# Searching crystals that contain cobalt for a target density of states near the Fermi level

Among 10 crystals that contain cobalt, the question is which has a density of states near the Fermi level of 0.75 states/eV per atom, within 0.02 states/eV per atom. To answer it, candidates are calculated in turn with PBEsol in GPAW. Before the search begins, the mean atomic mass is already available for every candidate, as shown below.

```
candidate    structure  mean atomic mass (u)
CoCu              P3m1                 61.24
Ta2Co3IrRu2       C2/m                116.63
Co6NiPd             Pm                 64.84
Fe2CoIr           Cmmm                 90.71
ScCo3B2         P6/mmm                 40.56
Co2Ni2SiGe3         Pm                 60.15
CaCo2P2         I4/mmm                 43.98
MnCoMo2Ge2        P3m1                 75.17
Mn3Fe4Co          C2/m                 55.89
TaCo2Sn        Heusler                104.38
```

To choose among the candidates, we use what earlier results for crystals that contain cobalt show: a higher mean atomic mass mostly comes with a higher density of states near the Fermi level.

We begin with TaCo2Sn. Its density of states near the Fermi level comes out as 1.12 states/eV per atom. That is too high, so the next candidate has a lower mean atomic mass: Co6NiPd, with 64.84 u. It gives 1.10 states/eV per atom. Since the result lies above the target, we turn to a crystal with a lower mean atomic mass. This is ScCo3B2, at 40.56 u, and it gives 0.52 states/eV per atom. Joining the last two results by a straight line, the target falls at a mean atomic mass of roughly 50.19 u. Among those left, Mn3Fe4Co with 55.89 u is nearest, and its result is 1.01 states/eV per atom. A straight line through the last two results puts the target at a mean atomic mass of about 47.76 u. Of the candidates left, CaCo2P2 comes nearest (43.98 u), and it gives 0.57 states/eV per atom. After five runs, the search ends without a match. The results so far and the rule that guided the search place the wanted crystal at a mean atomic mass between 43.98 u and 55.89 u, yet none of the untried candidates falls in that range. The closest result was that of CaCo2P2, at 0.57 states/eV per atom.